## Crystals of space group R3 screened for a target minimum direct gap

One candidate at a time, PBE0@PBE calculations in GPAW 26.7.0 are used to find which of 10 crystals of space group R3 reaches a minimum direct gap of 5.498 eV, to within 0.100 eV. Geometries: relaxed earlier with r2SCAN. For every candidate the mean atomic mass is known beforehand. It is given below.

| candidate | mean atomic mass (u) |
|---|---|
| MgZrCdGeO6 | 40 |
| Mg2GeSnO6 | 34 |
| Ag6SbPS6 | 71 |
| Mg2SiGeO6 | 25 |
| CsHgAs3O6 | 59 |
| MgHfCdGeO6 | 48 |
| NaLiNb2O6 | 31 |
| Zn2SiSnO6 | 37 |
| Y2GaInO6 | 46 |
| Al2Se3 | 58 |

For crystals of space group R3, a higher mean atomic mass has mostly been found together with a smaller minimum direct gap in earlier results. The next candidate was selected on this basis.

First run, Mg2SiGeO6: minimum direct gap 7.563 eV.

The value exceeds the target. A higher mean atomic mass is chosen, that of Y2GaInO6 (46 u), giving 5.344 eV.

Too low. Next is MgZrCdGeO6, whose mean atomic mass is lower (40 u). Result: 5.524 eV.

The crystal sought is therefore this one. No further candidates were examined.